Which share of N replaced by As gives InN (rock salt) a density of 6.992 g/cm³, within 0.050 g/cm³? Runs with PBEsol in VASP settle it. Calculations can be done at 0, 25, 50, 75 and 100 % and at no other setting.

The search starts at 25 %, with a result of 7.782 g/cm³. The value is above the target. With one run the direction is unknown, so a second run follows at 50 %. It gives 7.339 g/cm³. A straight line through the two latest runs points to about 70 %. The run at 75 %, closest to it, gives 7.087 g/cm³. The step helped but not enough. Going further, to 100 %, gives 6.958 g/cm³. Close enough to the target. Search finished after four runs.